# Screening crystals of space group I4mm by elastic constant C11

Question: which of 15 crystals of space group I4mm has an elastic constant C11 of 135 GPa, within 10 GPa? The elastic constant C11 is calculated one candidate at a time with PET-OMat-S in UPET. Earlier calculations give the mean nearest-neighbour distance of each candidate:

| candidate | mean nearest-neighbour distance (Å) |
|---|---|
| SrCo2SeC | 2.254 |
| PdWSi | 2.562 |
| HfNbCrN3 | 2.093 |
| WSiGe | 2.650 |
| ZrHfNbN3 | 2.214 |
| TiNb2CN2 | 2.156 |
| CoCu3Ag | 2.546 |
| CaGaNi2Si | 2.475 |
| LaGaNi2Si | 2.506 |
| Hf2TiNb2C5 | 2.218 |
| Nb2VSi5Ge | 2.640 |
| CoNiPd | 2.508 |
| AlCoRu | 2.528 |
| ScVHg | 2.896 |
| ZrTi3NbN5 | 2.118 |

In earlier results for crystals of space group I4mm, mean nearest-neighbour distance and elastic constant C11 mostly move in opposite directions: a larger mean nearest-neighbour distance goes with a lower elastic constant C11. The next candidate is chosen on that basis.

The search starts at AlCoRu, which gives an elastic constant C11 of 253 GPa. Above target. Next is WSiGe, with a larger mean nearest-neighbour distance of 2.650 Å: 328 GPa. The result for WSiGe moved away from the target, against the rule of thumb. Mean nearest-neighbour distance is not all that counts. The search continues. To bring the value down, ScVHg is chosen for its larger mean nearest-neighbour distance (2.896 Å). Result: 139 GPa. This crystal is the one that was looked for, and the search ends.